At which share of Zn replaced by Mg does the maximum zone-centre vibration frequency of ZnO (rock salt) come to 457 cm⁻¹, within 5 cm⁻¹? I answered this with calculations using PBE in VASP. Only 0, 25, 50, 75 and 100 % can be used as settings.

The first run, at 50 %, gives 484 cm⁻¹. This is above the target, and a single run does not show which way to go, so I made a second run at 0 %. It gives 434 cm⁻¹. A straight line through the last two runs reaches the target at about 23 %. The nearest available setting is 25 %, which gives 456 cm⁻¹. This falls within the tolerance, which ends the search after three runs.